Target: a minimum direct gap of 1.66 eV, within 0.10 eV, for one of 15 crystals that contain phosphorus. Calculations are done one at a time with mBJ in VASP 6.6.1. Geometries come from an earlier relaxation with PBEsol.

Listed below is the mean atomic mass of every candidate, known in advance.

| candidate | structure | mean atomic mass (u) |
|---|---|---|
| Ga3As2P | P3m1 | 65.0 |
| LiBeP | P4/nmm | 15.6 |
| Zn2CdP2 | P-42m | 61.0 |
| Si3GeP4SeO | P1 | 37.6 |
| In3SbP2 | I-4m2 | 88.0 |
| Al3In3Sb3As2P | Cm | 81.0 |
| Al3AsP2 | P3m1 | 36.3 |
| In4As3P | Amm2 | 89.4 |
| Al2BAsP2 | I-4m2 | 33.6 |
| GaIn2AsP2 | Imm2 | 72.7 |
| Al3GaAs3P | Pm | 50.8 |
| Al5B2P7 | Imm2 | 26.7 |
| BPO4 | I-4 | 17.6 |
| Ga2In2SbP3 | Cmm2 | 73.0 |
| CsInP2S6 | Imm2 | 50.2 |

Guide for the choice: in earlier results for crystals that contain phosphorus, a higher mean atomic mass mostly comes with a smaller minimum direct gap.

Starting with Al2BAsP2, the minimum direct gap comes out at 1.49 eV. The result is below target. Next comes Al5B2P7, whose mean atomic mass is lower at 26.7 u, and it gives 1.65 eV. Match found. The search ends with this crystal.